For CuHClF (R3m), the biaxial strain in the (0001) plane is varied until the band gap comes to 1.04 eV within 0.01 eV, with each run calculated by PBE+D3(BJ) in GPAW. At present, the calculations can be carried out at -1, 0, +1 and +2 % only.

At +1 %, the first result is 1.08 eV. As the value is above the target and the direction is not yet known, a run at +2 % follows. The result is 1.04 eV. That is close enough to 1.04 eV, and the search stops after two runs.